Picking out one of the films with (100) faces by its minimum direct gap

Here 11 films with (100) faces are screened for a minimum direct gap of 5.26 eV, with a tolerance of 0.10 eV, by calculating one candidate after the other with PBE in the unnamed code. For each candidate, the mean nearest-neighbour distance is known from previous calculations and is shown below.

| candidate | crystal structure | film | mean nearest-neighbour distance (Å) |
|---|---|---|---|
| BeCdSn2P4(100) | I-4 | 11.3 Å | 2.3317 |
| Ga6Sb2AsP3(100) | C2 | 6.1 Å | 2.4332 |
| TiSiO4(100) | Cmmm | 6.3 Å | 1.7615 |
| TaVO5(100) | Pmn2_1 | 9.4 Å | 1.7631 |
| BaLi2GeS4(100) | I-42m | 10.0 Å | 2.4087 |
| In2O3(100) | C2/m | 6.4 Å | 2.0919 |
| Na4MgTe2Cl2(100) | I4/mmm | 11.8 Å | 2.7640 |
| CO2(100) | P4_12_12 | 10.2 Å | 1.3231 |
| ZnSiO3(100) | C2/m | 5.0 Å | 1.7747 |
| HfGeO4(100) | Cmmm | 16.5 Å | 1.9320 |
| AlGaTeO6(100) | P-42_1m | 4.6 Å | 1.8217 |

The choice of candidates is guided by earlier results for films with (100) faces, in which a larger mean nearest-neighbour distance has mostly gone together with a smaller minimum direct gap.

For the first candidate, TiSiO4(100), the calculated minimum direct gap is 3.36 eV. The result is too low, so a crystal whose mean nearest-neighbour distance is smaller comes next. That is CO2(100) (1.3231 Å), which gives 5.20 eV. This crystal fits the requirement, so no further candidates need to be checked.